r2SCAN calculations in VASP 6.6.1 are run one candidate at a time to find which of 12 crystals of space group Cmcm has a formation energy of -2.776 eV/atom, within 0.100 eV/atom.

From earlier calculations, the mean nearest-neighbour distance is known for every candidate:

```
candidate,mean nearest-neighbour distance (Å)
CaTi2O5,1.86
BaCuO2,2.07
TiSi,2.46
Ti2V,2.64
NaBBr4,2.19
BaSrHf2O6,2.21
NaCuO2,1.95
Al2Ga,2.80
ZrNi,2.64
CsKCl2,3.16
CuSe,2.36
LiTaO3,1.90
```

In earlier results for crystals of space group Cmcm, crystals with a larger mean nearest-neighbour distance mostly show a higher formation energy, and the candidates are chosen accordingly.

Starting with Ti2V, the formation energy comes out as 0.112 eV/atom.

Too high. Next comes CaTi2O5, whose mean nearest-neighbour distance is smaller at 1.86 Å, and it gives -3.329 eV/atom.

Using a straight line through the last two results, the target mean nearest-neighbour distance is about 1.99 Å. Among the remaining candidates NaCuO2 is closest, at 1.95 Å, and yields -1.168 eV/atom.

The last two results, joined by a straight line, suggest a mean nearest-neighbour distance near 1.88 Å. Next is LiTaO3 (1.90 Å), the closest remaining, with -2.769 eV/atom.

This matches the target of -2.776 eV/atom within the tolerance, and after four runs the crystal sought has been found.